Which biaxial strain in the (0001) plane gives BN (P6_3/mmc) a density of 2.44 g/cm³? The tolerance is 0.01 g/cm³. Runs with optB88-vdW in VASP settle this. Only the settings -3, -2, -1 and 0 % are available for runs.

Run one is at -1 %. It gives 2.34 g/cm³.

The value so far is too low. It is known that stretching a crystal usually lowers its density. The next setting is chosen on the side this points to. That setting is -3 %. It gives 2.44 g/cm³.

This lies within the tolerance, and the search ends.